### Among crystals of three elements, a crystal with the wanted Debye temperature

We are looking among 13 crystals of three elements for one with a Debye temperature of 468.2 K, to within 20.0 K. Each candidate is calculated separately with SevenNet-l3i5+D3(BJ) in SevenNet.

The table below lists the mean atomic mass of each candidate, which is already known.

```
candidate        mean atomic mass (u)
ScAlO3 (R3c)                     24.0
HfSiC2 (R3m)                     57.6
Al4GeO8 (C2/m)                   23.7
MgHgS2 (P3m1)                    72.3
Y3AlO6 (R3)                      39.0
Mg2GeO4 (P-3m1)                  26.5
ZrSi5N8 (R-3m)                   24.6
TiSiC2 (P6_3mc)                  25.0
Si4GeC5 (R3m)                    24.5
Sr4Se3S (Pm-3m)                  77.4
ScInO3 (Cm)                      41.6
Al2AsP (P-4m2)                   40.0
AlInO3 (R3c)                     38.0
```

Earlier results tell us that for crystals of three elements, the Debye temperature is mostly lower when the mean atomic mass is higher. That guides the choice here. Our first calculation is for AlInO3: 606.9 K. That is too high, so next we take a crystal with a higher mean atomic mass: ScInO3, whose mean atomic mass is 41.6 u. It gives 388.1 K. From the two latest results, a straight line gives a mean atomic mass of roughly 40.3 u. Among those left, Al2AsP is nearest with 40.0 u, and its result is 411.3 K. That is too low, so next we take a crystal with a lower mean atomic mass: Y3AlO6, whose mean atomic mass is 39.0 u. It gives 511.5 K. No crystal was found in this search. The rule we followed, read together with the values calculated so far, puts the mean atomic mass of the wanted crystal between 39.0 u and 40.0 u. We have no untried candidate in that interval, so the search stops. Of everything computed, Y3AlO6 came nearest, with 511.5 K.